Picking a candidate from crystals that contain tantalum with a given formation energy

To find which of 12 crystals that contain tantalum has a formation energy of -1.8012 eV/atom within 0.0800 eV/atom, I calculated the formation energy for one candidate at a time with LDA in SIESTA 5.4.2.

Here are the mean nearest-neighbour distances of the candidates, taken from calculations done before:

\begin{tabular}{lr}
\hline
candidate & mean nearest-neighbour distance (Å) \\
\hline
TaWSe4 (P2/m) & 2.559 \\
TaAl10Re (P312) & 2.706 \\
Li7TaS6 (R3) & 2.363 \\
TiTaSi2 (P-6m2) & 2.632 \\
Ta4NbWC2N4 (Imm2) & 2.062 \\
TaNb3O8 (Cmmm) & 1.999 \\
Ta3NbV2N6 (P3) & 2.010 \\
TaS2 (R3m) & 2.445 \\
TaNbSbAsO10 (Amm2) & 1.826 \\
TaSnSe4 (P2/m) & 2.606 \\
TaSbI (P3m1) & 2.781 \\
TaMoSe4 (P2/m) & 2.557 \\
\hline
\end{tabular}

Among crystals that contain tantalum, a larger mean nearest-neighbour distance has mostly gone together with a higher formation energy in earlier results, and we can use that to pick candidates.

The first candidate is TaMoSe4, and its formation energy comes out at -0.6273 eV/atom.

We are above the target, so I chose Ta3NbV2N6, which has a smaller mean nearest-neighbour distance (2.010 Å). The calculation gives -1.7634 eV/atom.

So this crystal is the one, found after two runs.